In this exercise we look for the pressure at which GaSb (I-4m2) has a volume per atom of 22.256 Å³, within 0.030 Å³. The calculations are done with PBEsol in Quantum ESPRESSO. Only the settings 0, 0.5, 1 and 1.5 GPa are open to calculation, so the search proceeds over this list alone.

We begin at 0 GPa and obtain 22.770 Å³. So far the value is too high. Since pressure lowers the volume per atom, the next setting should lie on the side that corrects this, and we therefore try 1 GPa, which gives 22.422 Å³. A straight line through the last two runs reaches the target at about 1.48 GPa. The nearest available setting is 1.5 GPa, and it gives 22.257 Å³. At 1.5 GPa we obtain 22.257 Å³, within the tolerance of the target, and the search is complete after three runs.

To close the exercise, the table below summarizes each run in the sequence in which it was made.

```json
[
  {"pressure (GPa)": 0, "volume per atom (Å³)": 22.770},
  {"pressure (GPa)": 1, "volume per atom (Å³)": 22.422},
  {"pressure (GPa)": 1.5, "volume per atom (Å³)": 22.257}
]
```